The goal is a formation energy of -2.739 eV/atom, within 0.060 eV/atom. There are 12 crystals that contain gallium to choose from, and each is calculated with PBE in CP2K 2026.2 only when needed. The table below lists the volume per atom of every candidate, taken from earlier calculations.

```
candidate,structure,volume per atom (Å³)
GaIn4SbAs4,I-4m2,30.012
Ga3In2SbAs4,Cm,27.512
Ga4As3P,R3m,23.218
LuAl2GaO6,R3,10.284
GaInN2,P-4m2,13.985
AlGa3Sb4,P-43m,30.247
Ti3Ga,P6_3/mmc,16.444
YGa3N4,Pm-3m,11.592
ScAl2Ga2N5,R3m,11.934
Ga3In3AsP5,Cm,24.276
GaInO3,R3,12.524
AlGa5SbP5,Cm,22.440
```

In earlier results for crystals that contain gallium, crystals with a larger volume per atom mostly show a higher formation energy. That is the rule used here to select candidates.

Starting with AlGa5SbP5, the result is -0.405 eV/atom.

That is too high, so the next candidate should have a smaller volume per atom: LuAl2GaO6, with 10.284 Å³. It gives -2.733 eV/atom.

The search among the candidates therefore ends with this crystal, whose result lies within the tolerance.